## Choice of pressure for a target volume per atom of Hf2SnSe6 (Immm)

Runs with MACE-MPA-0 in MACE 0.3.16 determine at which pressure the volume per atom of Hf2SnSe6 (Immm) comes to 22.920 Å³, within 0.100 Å³. Calculations are available only at 0, 1, 2 and 4 GPa.

The first run, at 2 GPa, gives 23.257 Å³.

The value so far is too high. Since pressure lowers the volume per atom, the next setting is 4 GPa, which gives 22.661 Å³.

With the target of 22.920 Å³ falling between the results for the neighbouring settings 2 GPa and 4 GPa, and neither within tolerance, the search ends without a match. The best available setting is 4 GPa, giving 22.661 Å³. The target would be reached at about 3.1 GPa on a straight line between the two.